**Finding the pressure at which TiH2 (I4/mmm) reaches the wanted lattice parameter a**

You want to know what pressure brings the lattice parameter a of TiH2 (I4/mmm) to 3.20 Å, give or take 0.01 Å. I find out with r2SCAN+rVV10 in VASP 6.6.1. The available runs cover 0, 3, 6, 9 and 12 GPa, with nothing in between.

My first run is at 6 GPa. It gives 3.17 Å. At this point the result is too low, and pressure usually shortens the lattice parameters. That points to 3 GPa, and the run there gives 3.18 Å. A straight line through the last two runs reaches the target at about -3.0 GPa. The nearest setting available is 0 GPa, and it gives 3.20 Å. That result is close enough to 3.20 Å, and the search ends after three runs.